A search over the biaxial strain in the (001) plane for a target density in KNa3Ga6 (I4mm)

For KNa3Ga6 (I4mm), the task is to find the biaxial strain in the (001) plane at which the density comes to 3.872 g/cm³, give or take 0.020 g/cm³. The runs were done with LDA in the unnamed plane-wave code. Since the calculations can only be done at -3, -1.5, 0, +1.5 and +3 %, the question really comes down to which of these settings gets closest.

I started at 0 %, which gives 3.821 g/cm³.

The current result is too low, and stretching a crystal usually lowers its density. Putting those two together, the next setting to try was -1.5 %. It gave 3.912 g/cm³. Between -1.5 % and 0 % there is no setting left to try, and neither result is within the tolerance of the target. The target, 3.872 g/cm³, lies between them. The nearest result is that of -1.5 %, 3.912 g/cm³, and a linear interpolation puts the crossing at about -0.8 %.